### Which pressure sets the lattice parameter c of BaInP (I4_1md) to a given value

Question: at what pressure does the lattice parameter c of BaInP (I4_1md) reach 14.6313 Å, within 0.0200 Å? I answered this with LDA calculations in SIESTA 5.4.2. The setting can only take the values 0, 1.5, 3 and 4.5 GPa.

At 0 GPa the result is 14.9610 Å. Current result: too high. Pressure usually shortens the lattice parameters, so the correction points one way, and 1.5 GPa is the next run. It gives 14.8107 Å. A straight line through the last two runs hits the target at about 3.3 GPa. The nearest available setting is 3 GPa, which gives 14.7064 Å. Fitting a line through the last two results puts the target near 4.1 GPa. I ran the nearest setting, 4.5 GPa: 14.6225 Å. That is close enough to 14.6313 Å to be within the tolerance, so no further runs are needed.